# Adjusting biaxial strain in the (0001) plane to reach a chosen density in Si3N4 (P31c)

For Si3N4 (P31c), I searched for the biaxial strain in the (0001) plane that brings the density to 3.181 g/cm³ ± 0.007 g/cm³. All runs used PBEsol in VASP. My runs are restricted to a fixed set of settings, namely -2.25, -1.5, -0.75 and 0 %.

I began with a run at -2.25 %, which gave 3.261 g/cm³. At this point the result is too high. I know that stretching a crystal usually lowers its density, so the next setting to try is -0.75 %. It gave 3.193 g/cm³. The direction was right, the step too small. At 0 % I obtained 3.160 g/cm³. I found no setting that gives 3.181 g/cm³ within the tolerance. The settings -0.75 % and 0 % are adjacent, and their results lie on either side of the target without reaching it. Of the two, -0.75 % comes closest with 3.193 g/cm³. Interpolating linearly, the target would be reached at about -0.48 %.